On the ionisation energy of films with (001) faces and the search for a target value

We search 9 films with (001) faces for an ionisation energy of 4.62 eV, allowing a tolerance of 0.10 eV. Each candidate is treated individually with VASP at the SCAN level. All calculations were performed on structures previously relaxed at the PBE level. Previously calculated values of the band gap are available for all candidates and are reported in the table that follows.

| candidate | crystal structure | film | band gap (eV) |
|---|---|---|---|
| Mg2ZnO3(001) | Immm | 18.1 Å | 1.918 |
| PbS(001) | rock salt | 15.0 Å | 1.075 |
| SiGeO4(001) | P2_1/c | 9.4 Å | 3.152 |
| TaNO(001) | P2_1/c | 10.3 Å | 2.119 |
| SiO2(001) | – | 9 Å, O at the surface | 3.993 |
| PbSe(001) | rock salt | 12.4 Å | 1.251 |
| Si5Te2O8(001) | – | 9 Å, Te at the surface | 1.847 |
| SiGe(001) | Pmma | 22.4 Å, H-capped | 0.914 |
| Cd2P3Cl(001) | C2/c | 11.3 Å | 0.230 |

Within films with (001) faces, a larger band gap has mostly been found together with a higher ionisation energy in previous results, and this observation informs which candidate is examined next. Calculation of the ionisation energy of SiGeO4(001), the first candidate, gives 7.55 eV. This result is too high, so a crystal with a smaller band gap is chosen next: PbS(001), with a band gap of 1.075 eV. It gives 4.62 eV. With this result, the desired crystal has been found after two runs in total.